On finding a specified minimum optical phonon frequency among crystals of two elements

Among 16 crystals of two elements, we seek a crystal whose minimum optical phonon frequency equals 116.5 cm⁻¹ to within 5.0 cm⁻¹. Candidates are calculated one after the other with PBE+D4, using CP2K.

The candidates are listed below with their mean atomic mass, which is known beforehand.

| candidate | structure | mean atomic mass (u) |
|---|---|---|
| GaSe | P-6m2 | 74 |
| CuO | P4_2/mmc | 40 |
| CuS | P4_2/mmc | 48 |
| InSe | P6_3/mmc | 97 |
| Te5Se | C2 | 119 |
| ZnO | P4_2/mnm | 41 |
| AgSe3 | P4/mmm | 86 |
| CuSe3 | P4/mmm | 75 |
| InS | R3m | 73 |
| CdCl2 | R-3m | 61 |
| K3Sb | Fm-3m | 60 |
| K3Ba | Fm-3m | 64 |
| SbO2 | C2/c | 51 |
| SiO2 | P3_221 | 20 |
| CuSe | P4_2/mmc | 71 |
| InTe | R3m | 121 |

For crystals of two elements, previous calculations indicate that the minimum optical phonon frequency is mostly lower where the mean atomic mass is higher. The candidates are selected on this basis.

1. K3Sb is calculated first and gives 60.7 cm⁻¹.
2. Too low a result calls for a lower mean atomic mass. The candidate CuO, at 40 u, gives 167.4 cm⁻¹.
3. A linear estimate from the last two results puts the target near a mean atomic mass of 50 u. The closest remaining candidate is SbO2, with 51 u, which yields 81.2 cm⁻¹.
4. The last two results, connected by a straight line, point to a mean atomic mass of about 46 u. The next candidate is therefore CuS, whose mean atomic mass of 48 u is closest. Its result is 117.9 cm⁻¹.

With this result the search among the crystals is complete, after four runs.